Among 12 crystals of space group P6_3/mmc that contain nitrogen, we look for one with a shear modulus of 172 GPa within 7 GPa. The shear modulus is calculated for one candidate at a time with PBEsol in the unnamed plane-wave code.

For each candidate, the formation energy has been calculated before. These values are summarised in the table that follows.

| candidate | formation energy (eV/atom) |
|---|---|
| ScTi2N | -0.97 |
| V2InN | -0.73 |
| LuTaN2 | -1.69 |
| ZrHfN2 | -1.94 |
| SrCuN | -0.15 |
| ZnWN2 | -0.41 |
| TiMoN2 | -1.14 |
| Hf2AlN | -1.17 |
| YNbN2 | -1.63 |
| YTaN2 | -1.63 |
| CaCuN | -0.27 |
| NbMoN2 | -0.94 |

The choice of candidates is guided by earlier results for crystals of space group P6_3/mmc that contain nitrogen. In these, the shear modulus is mostly lower when the formation energy is higher.

The first candidate is Hf2AlN, with a shear modulus of 115 GPa. Too low a result calls for a lower formation energy. The candidate YNbN2, at -1.63 eV/atom, gives 170 GPa. This value is within the tolerance. The search ends with this crystal, after two runs.